**A search over biaxial strain in the (0001) plane for a chosen volume per atom of MoSe2 (P6_3/mmc)**

To find the biaxial strain in the (0001) plane at which MoSe2 (P6_3/mmc) had a volume per atom of 18.83 Å³, within 0.09 Å³, a series of PBE+D3(BJ) calculations was run in VASP. Runs could be performed only at -3, -1.5, 0, +1.5 and +3 %.

A first run was made at 0 % and gave 19.74 Å³. Because stretching a crystal usually gives it more volume, and the value obtained so far was too high, the appropriate next setting was -3 %. It gave 18.81 Å³. This was within the tolerance, and the search ended there. Interpolation between the runs put the setting for exactly 18.83 Å³ at about -2.94 %.